Matching a target ionisation energy within films with (010) faces

Using PBEsol in VASP, I calculate the ionisation energy of 12 films with (010) faces one at a time until one reaches 4.61 eV within 0.06 eV.

The table gives the mean nearest-neighbour distance of each candidate, taken from earlier calculations.

<table>
<tr><th>candidate</th><th>crystal structure</th><th>film</th><th>mean nearest-neighbour distance (Å)</th></tr>
<tr><td>ZrTiS4(010)</td><td>P2_1/m</td><td>5.5 Å</td><td>2.3330</td></tr>
<tr><td>KSeCN(010)</td><td>Pbcm</td><td>16.7 Å</td><td>1.7620</td></tr>
<tr><td>AlGaB2N4(010)</td><td>Cm</td><td>4.2 Å</td><td>1.5726</td></tr>
<tr><td>GeSnSb2Te3Se2(010)</td><td>Cm</td><td>11.8 Å</td><td>2.7121</td></tr>
<tr><td>InAlN2(010)</td><td>Pmc2_1</td><td>11.5 Å</td><td>1.9394</td></tr>
<tr><td>Ga3AlN4(010)</td><td>Cm</td><td>6.3 Å</td><td>1.8567</td></tr>
<tr><td>HfTiO4(010)</td><td>P2_12_12</td><td>5.1 Å</td><td>1.8564</td></tr>
<tr><td>AlGa2AsP2(010)</td><td>Imm2</td><td>7.8 Å</td><td>2.3540</td></tr>
<tr><td>GaIn2As2P(010)</td><td>Cm</td><td>6.2 Å</td><td>2.4552</td></tr>
<tr><td>Mg5ZnO6(010)</td><td>Cmmm</td><td>19.0 Å</td><td>2.0996</td></tr>
<tr><td>Ga2In3AsP4(010)</td><td>Imm2</td><td>4.1 Å</td><td>2.3956</td></tr>
<tr><td>Li4SiGeO6(010)</td><td>Cm</td><td>14.2 Å</td><td>1.7494</td></tr>
</table>

The choice follows what earlier results show for films with (010) faces, namely that the ionisation energy tends to fall as the mean nearest-neighbour distance rises. I start with AlGa2AsP2(010), which gives 5.32 eV. Too high, so I move to a larger mean nearest-neighbour distance and pick GeSnSb2Te3Se2(010) (2.7121 Å). The result is 4.57 eV. This crystal meets the target, and I end the search.